Screening crystals of space group I4/mmm by density

The aim is to identify, among 15 crystals of space group I4/mmm, a crystal with a density of 2.578 g/cm³ within 0.300 g/cm³, calculating the density of one candidate after another with LDA in VASP.

Already known for all of them, the mean atomic mass is shown in the following table.

\begin{tabular}{lr}
\hline
candidate & mean atomic mass (u) \\
\hline
Ca4P2O & 34.04 \\
TaCr2W2 & 130.52 \\
Fe3Co4Pt & 74.79 \\
Ba3Fe2O6 & 56.33 \\
Zn2SnTeSe2 & 89.17 \\
Al6Cu2Ru & 43.34 \\
Nb4C3 & 58.24 \\
HfNb2CN2 & 67.39 \\
Ge5Te2S3 & 71.45 \\
AlGaNi12Si2 & 53.57 \\
CsZn2Al2 & 63.53 \\
Pd2BC2 & 49.53 \\
TiCo2Si2 & 44.38 \\
Eu2TiO4 & 59.40 \\
CaCu2Si2 & 44.67 \\
\hline
\end{tabular}

Earlier results for crystals of space group I4/mmm point to a tendency for the density to be higher when the mean atomic mass is higher, and the search makes use of this.

1. First to be calculated is Eu2TiO4, which comes out at 7.842 g/cm³.
2. To bring the result down, a crystal with a lower mean atomic mass is needed, and Ca4P2O, with a mean atomic mass of 34.04 u, gives 2.763 g/cm³.

The result lies within the allowed deviation from the target, and this crystal ends the search.